Using the chgnet package and CHGNet 0.3.0, the maximum zone-centre phonon frequency without LO shift is calculated for candidates from a set of 10 crystals that contain silver, one at a time, until a value within 30 cm⁻¹ of 732 cm⁻¹ is found. The candidates and their bulk modulus, as obtained in earlier calculations:

```
candidate           bulk modulus (GPa)
ZnAg (CsCl type)                  83.7
Hf2AgSbO6 (R3)                    88.7
Ag3Hg (Cu3Au type)                65.0
AgSn2SbO6 (R3)                    76.3
ScAg (CsCl type)                  63.5
InAg2SbO5 (P4mm)                  85.8
MgAg3 (Cu3Au type)                57.4
ZnAg3 (Cu3Au type)                89.8
TiAg2MoO6 (P4/mmm)               165.1
Ag3Au (Cu3Au type)                84.6
```

Among crystals that contain silver, a higher bulk modulus has mostly gone with a higher maximum zone-centre phonon frequency without LO shift in earlier results. The next candidate is chosen on this basis.

For ScAg, the first crystal calculated, the maximum zone-centre phonon frequency without LO shift comes out as 103 cm⁻¹.

The value is too low. TiAg2MoO6, with its higher bulk modulus of 165.1 GPa, is calculated next and yields 734 cm⁻¹.

The result agrees with the target of 732 cm⁻¹ within the tolerance. This crystal is therefore the one sought, found after two runs.